We looked for the biaxial strain in the (001) plane that brings the density of Ti3WSi3Ge (Pm) to 6.65 g/cm³ (tolerance 0.02 g/cm³), calculating with r2SCAN in the unnamed code. Only -1.2, 0, +1.2 and +2.4 % can be used as settings for the runs.

The first run, at 0 %, gives 6.69 g/cm³.

The value so far is too high. Since stretching a crystal usually lowers its density, the next run uses +1.2 %, which gives 6.59 g/cm³. The search ends without a match. The results for 0 % and +1.2 %, which are neighbours, bracket 6.65 g/cm³, yet both fall outside the tolerance. 0 % comes closest with 6.69 g/cm³. Linear interpolation puts the target at about +0.5 %.